## Screening crystals that contain nitrogen for a chosen value of band gap

Which of the 11 crystals that contain nitrogen has a band gap of 1.4 eV, within 0.1 eV? We calculate the band gap of one candidate after another with PBE+D3(BJ) in SIESTA.

Earlier calculations provide the mean nearest-neighbour distance for each of the candidates, which we collect in the table below.

```
candidate     structure  mean nearest-neighbour distance (Å)
ZnSiN2           Pna2_1                                1.817
In2NCl              R3m                                2.489
LuCuIN             P3m1                                2.188
MgGeN2             R-3m                                2.100
AlN         zinc blende                                1.896
Si2CN4             Aea2                                1.512
Al2Ga2As3N           Cm                                2.206
Sn3N4            P6_3/m                                2.059
CaLi4N2        I4_1/amd                                2.021
Si3N4             Fd-3m                                1.810
AlAgSi2N4           I-4                                1.841
```

Earlier results for crystals that contain nitrogen show that those with a larger mean nearest-neighbour distance mostly have a smaller band gap, and we use this to guide the choice of the next candidate.

Al2Ga2As3N is calculated first, and its band gap is 0.0 eV.

That is too low, so the next candidate should have a smaller mean nearest-neighbour distance: CaLi4N2, with 2.021 Å, which gives 1.4 eV.

This crystal satisfies the target of 1.4 eV, which ends the search.